**Finding a crystal of the right volume per atom among crystals that contain zirconium**

Which of the 13 crystals that contain zirconium has a volume per atom of 10.8 Å³, within 0.6 Å³? We calculate the volume per atom of one candidate after another with SevenNet-0+D3(BJ) in SevenNet. The table below gives the mean atomic mass of each candidate, which is already known.

```
candidate	structure	mean atomic mass (u)
ZrTiCl8	P2	42
ZrHfTiGeO8	I-4	43
ZrHfTi2O8	C222	41
Zr3Hf2O10	R-3m	53
ZrSnS4	P2/m	56
SrZrI2O2	P4mm	77
ZrSnPb2O6	Cm	72
ZrHfSi2O8	C222	38
ZrO2	Pca2_1	41
ZrI4	P2/c	120
La2Zr2O7	Fd-3m	52
Ba3SrZr4O12	Im-3m	53
BaSrZrTiO6	P4_2/m	46
```

Earlier results for crystals that contain zirconium show that those with a higher mean atomic mass mostly have a larger volume per atom, and we use this to guide the choice of the next candidate.

Beginning with SrZrI2O2, we find a volume per atom of 22.6 Å³.

The result is too high, so we pick ZrHfTiGeO8, which has a lower mean atomic mass of 43 u. Its calculation gives 10.6 Å³.

We have therefore found the crystal in question and can stop here.